# Screening of crystals that contain nitrogen for a target Young's modulus

It is to be found which of 12 crystals that contain nitrogen reaches a Young's modulus of 401.93 GPa to within 8.00 GPa. For this, PET-OMAD-S calculations in UPET 0.3.1 are run on one candidate at a time. For each candidate, the formation energy has been determined in earlier calculations. These values are collected in the table below.

```
candidate    structure  formation energy (eV/atom)
Ti3Ta2Nb2N7        R3m                       −1.50
YSc2In2N5         Cmcm                       −1.08
Y2ScAlN4          Cmmm                       −1.55
WMo5N6            C2/m                       −0.59
ZrTi6N7           R-3m                       −1.94
Al5InP3N3         P3m1                       −0.53
Nb3C2N          P6_322                       −0.85
Sc6Al3GaN10       Amm2                       −1.57
Ge3N4           P6_3/m                       −0.20
Al2GaN3          I-4m2                       −1.18
Ta5NbN3             Cm                       −1.08
YGaIn2N4        I4/mmm                       −0.39
```

The selection is guided by a trend seen in earlier results for crystals that contain nitrogen: where the formation energy is higher, the Young's modulus is mostly lower. A first calculation was made for Y2ScAlN4, giving 282.69 GPa. Since the result was too low, ZrTi6N7 was chosen next for its lower formation energy of −1.94 eV/atom. A value of 397.13 GPa was obtained. This crystal is therefore taken to be the one sought, and the search is concluded after two runs.